For GaS (single layer), the biaxial strain in its plane is sought at which the band gap equals 2.1 eV to within 0.1 eV. The band gap is calculated with HSEsol using VASP. Prior to these calculations, all structures had been relaxed using PBE. Only the settings 0, +1.2, +2.4 and +4.8 % were available for the calculations.

At +1.2 %, the result was 3.0 eV. As the value is too high and the direction is not yet known, a second point was calculated at +4.8 %. The result was 2.1 eV. This result falls within the accepted tolerance around the target of 2.1 eV. No further setting was tested.